For MnFe3 (Pmma), we look for the strain along [100] under uniaxial stress that gives a volume per atom of 11.469 Å³ within 0.010 Å³, using PET-OMat-S calculations in UPET. We restrict the calculations to the settings 0, +1.5, +3 and +4.5 %, since the setup admits no others.

The first run, at 0 %, gives 11.232 Å³.

So far the value is too low. We know that stretching a crystal usually gives it more volume. The next run therefore uses +1.5 % and returns 11.305 Å³.

A straight line through the last two runs reaches the target at about +4.9 %. The nearest available setting is +4.5 %, and it gives 11.474 Å³.

That meets the tolerance, so no further run is needed.